For CaZn2BiAs (P3m1), the share of Bi replaced by P required for a lattice parameter c of 6.915 Å within 0.020 Å is located by successive PET-OMat-S runs in UPET. Calculations are available only at the following settings: 0, 33.3, 66.7 and 100 %.

The first setting, 66.7 %, yields 7.071 Å. This is above the target. A second run at 0 % establishes the direction and gives 7.369 Å. The step went the wrong way. A run on the opposite side, at 100 %, gives 6.922 Å. With this result inside the tolerance, the search concludes after three runs.

The runs, in chronological order, are summarized in the following table.

| share replaced (%) | c (Å) |
|---|---|
| 66.7 | 7.071 |
| 0 | 7.369 |
| 100 | 6.922 |